Task: find the biaxial strain in the (010) plane at which the volume per atom of I2O5 (P2_1/c) reaches 15.42 Å³, within 0.06 Å³. Calculations use PBEsol in the unnamed plane-wave code. Calculations are restricted to the settings -3, -1.5, 0, +1.5 and +3 %.

At 0 %, the first calculation yields 15.10 Å³. Status: the value is too low. It is known that stretching a crystal usually gives it more volume. Setting +1.5 % lies on the side this indicates, and its result is 15.42 Å³. This agrees with the target within tolerance, which ends the search.